From a set of 15 crystals of space group I-42m, a crystal with a band gap of 2.0 eV is sought, with a tolerance of 0.2 eV. The band gap is computed for one candidate at a time using PBE in VASP.

The table below lists the previously calculated formation energy for each of the candidates.

| candidate | formation energy (eV/atom) |
|---|---|
| Be3CdO4 | −2.10 |
| Cu2HgI4 | −0.34 |
| YScAl2O6 | −3.19 |
| Zr2TiSnO8 | −2.81 |
| BaCaHf2O6 | −3.35 |
| CaLi2PbO4 | −1.83 |
| Hf3SnO8 | −3.02 |
| ZrAu4S4 | −0.31 |
| SrNb2PbO6 | −2.44 |
| MnCu2SnS4 | −0.41 |
| CaHf2PbO6 | −2.97 |
| MgGa2Se4 | −0.77 |
| SrCaZr2O6 | −3.29 |
| BaHf2PbO6 | −2.97 |
| SrHf2PbO6 | −2.99 |

The selection of candidates is guided by earlier results for crystals of space group I-42m, in which a higher formation energy mostly goes with a smaller band gap.

Starting with YScAl2O6, the result obtained is 3.0 eV. Since the result exceeds the target, the next candidate should have a higher formation energy. SrNb2PbO6, at −2.44 eV/atom, is selected and yields 0.0 eV. The value lies below the target. The search therefore moves to Hf3SnO8, whose formation energy of −3.02 eV/atom is lower, and obtains 3.6 eV. From the last two results, a linear estimate indicates a formation energy of approximately −2.76 eV/atom. The next candidate is therefore Zr2TiSnO8 (−2.81 eV/atom), with the result 2.1 eV. This crystal is therefore the one sought, and the search ends after four runs.